Calculations with PBE in Quantum ESPRESSO are used to find the biaxial strain in the (001) plane at which Nb5VN3 (Cm) has an in-plane stress of 2.8 GPa. A deviation of up to 0.7 GPa is accepted. A run can be set up at -1.5, -0.75, +0.75 and +1.5 %, but not at any other setting.

At +1.5 %, the first value is 6.1 GPa.

So far the result is too high. It is known that more stretching needs more tensile stress. This points to −0.75 % as the next setting, which gives −3.4 GPa.

A straight line through the last two runs reaches the target at about +0.72 %. The nearest available setting is +0.75 %, which gives 3.1 GPa.

This is within the tolerance. The search is complete.